The task is to find the share of N replaced by P at which WN2 (P-6m2) has a Debye temperature of 556 K, to within 10 K. The calculations use r2SCAN in the unnamed plane-wave code. Only the settings 0, 25, 50, 75 and 100 % are available for runs.

At 0 %, the first calculation yields 689 K. The first result, taken at an end of the range, was too high. This leaves only one direction open. Running with 50 % gives 556 K. This meets the target of 556 K within the tolerance, and the search stops.